There are 13 crystals that contain bismuth to choose from. We want one with a density of 5.96 g/cm³, give or take 0.20 g/cm³. We calculate one candidate at a time with PBEsol in VASP 6.6.1.

For each candidate, the mean atomic mass is known in advance. The values are listed here.

```json
[
  {"candidate": "BiAsO4 (Cmmm)", "mean atomic mass (u)": 57.98},
  {"candidate": "CsMgBi (P4/nmm)", "mean atomic mass (u)": 122.06},
  {"candidate": "AgSn2Bi2Sb (P-6m2)", "mean atomic mass (u)": 147.50},
  {"candidate": "Si2Bi3PO14 (P1)", "mean atomic mass (u)": 46.90},
  {"candidate": "SrFe2Bi2 (I4/mmm)", "mean atomic mass (u)": 123.45},
  {"candidate": "Ni4Bi3Sb (P-3m1)", "mean atomic mass (u)": 122.93},
  {"candidate": "Sr2RuBiO6 (P4/mmm)", "mean atomic mass (u)": 58.13},
  {"candidate": "Ca3BiAs2P (P-6m2)", "mean atomic mass (u)": 72.86},
  {"candidate": "BiVO4 (I4_1/a)", "mean atomic mass (u)": 53.99},
  {"candidate": "Li4BiH4 (I4/m)", "mean atomic mass (u)": 26.75},
  {"candidate": "Ba3Bi2O6 (I4/mmm)", "mean atomic mass (u)": 84.18},
  {"candidate": "LaFeBiO (P4/nmm)", "mean atomic mass (u)": 104.93},
  {"candidate": "In3BiP2 (I-4m2)", "mean atomic mass (u)": 102.56}
]
```

Earlier results for crystals that contain bismuth show a trend. Those with a higher mean atomic mass mostly have a higher density. I used this to choose the next candidate.

We start with Ba3Bi2O6. The result is 7.28 g/cm³.

That value is too high. We move to a lower mean atomic mass and take Sr2RuBiO6, whose mean atomic mass is 58.13 u. The result is 6.92 g/cm³.

This is too high. So we pick a crystal with a lower mean atomic mass: Si2Bi3PO14, with 46.90 u. It gives 6.06 g/cm³.

With 6.06 g/cm³, Si2Bi3PO14 meets the target. The search took three runs in total.